Adjusting the strain along [001] under uniaxial stress to bring BN (zinc blende) to a target Poisson's ratio

Search for the strain along [001] under uniaxial stress that brings the Poisson's ratio of BN (zinc blende) to 0.1168, within 0.0008, using PBEsol calculations in Quantum ESPRESSO. Possible settings for the runs: 0, +1.2, +2.4 and +3.6 % only.

Starting at 0 % gives 0.1231. An end setting was used first and its value is too high. Only one side is left to search, and +2.4 % comes next, with 0.1153.

Between 0 % and +2.4 % the target must be crossed, so +1.2 % next. Result: 0.1191. Neither +1.2 % nor +2.4 % is within tolerance, though the target (0.1168) lies between their results and the two are neighbouring settings. The closer of the two is +2.4 %, with 0.1153. By straight-line interpolation the target would be reached near +1.9 %.

For reference, the full list of runs, in the sequence they were done:

```
strain (%)	Poisson's ratio
0	0.1231
2.4	0.1153
1.2	0.1191
```